We seek a crystal among 13 point defects in crystals that contain oxygen with a maximum gap near the Fermi level of 1.845 eV, within 0.100 eV. The maximum gap near the Fermi level is computed for one candidate at a time. The calculations use PBEsol in VASP. The table gives the change in volume per atom for each candidate. These values come from earlier calculations.

```
candidate,crystal structure,defect,change in volume (%)
SrTiO3,I4/mcm,"Ba-doped, cell of 40 atoms",0.902
MgAlInO4,R3m,"Hg-doped, cell of 28 atoms",4.498
LaTa3O9,C2/m,"Cl-doped, cell of 26 atoms",3.274
ScGa2InO6,R3,"Cd-doped, cell of 40 atoms",2.236
Ag2CO3,P2_1/m,"Zn-doped, cell of 36 atoms",-0.476
Mg3ZnO4,C2/m,"Cu-doped, cell of 32 atoms",-0.269
BaSnO3,cubic perovskite,"Li-doped, cell of 40 atoms",-0.452
Rb2Sn2O3,R-3m,12.5% Bi,-0.743
SiO2,P4_2/mnm,"Hf-doped, cell of 24 atoms",7.577
Ba2ScTaO6,Pmm2,"N-doped, cell of 40 atoms",0.223
AlGaO3,R-3,16.7% N,2.299
K2MoO4,C2/m,"Ba-doped, cell of 28 atoms",0.209
MgZn2CdO4,Amm2,"Mn-doped, cell of 32 atoms",0.299
```

For point defects in crystals that contain oxygen, changes in volume per atom and maximum gaps near the Fermi level mostly rise together in earlier results. So a larger change in volume per atom points to a larger maximum gap near the Fermi level. The choice follows this rule. The first calculation is for Mn-doped MgZn2CdO4. It yields 0.335 eV. The value is too low. We choose Cl-doped LaTa3O9, whose change in volume per atom is larger, at 3.274 %. It returns 2.497 eV. The linear estimate from the last two results is a change in volume per atom of about 2.377 %. The closest remaining candidate is AlGaO3 with 16.7% N, with 2.299 %. Its result is 2.587 eV. This result of AlGaO3 with 16.7% N runs against the guide. So the change in volume per atom is not the only thing that counts. We go on with the search. To bring the value down, the search moved to a smaller change in volume per atom: Ba-doped SrTiO3, with 0.902 %, gave 1.848 eV. That is the crystal we wanted. The search took four runs.